Finding the right biaxial strain in the (001) plane for the volume per atom of Pt3Rh (Cu3Au type)

For Pt3Rh (Cu3Au type), we want a volume per atom of 15.41 Å³ (within 0.02 Å³) and ask which biaxial strain in the (001) plane gives it. Calculations with PET-OMat-S in UPET were used to find out. The runs were limited to -1.2, 0, +1.2 and +2.4 %, so no other settings were available to us.

We started at -1.2 % and got 15.10 Å³.

So far the value is too low. We know that stretching a crystal usually gives it more volume, so the next step was +1.2 %, which gave 15.32 Å³.

The linear estimate from the last two runs is about +2.2 %. We used +2.4 %, the nearest available setting, which gives 15.41 Å³.

This meets the target of 15.41 Å³ within the tolerance, which ends the search.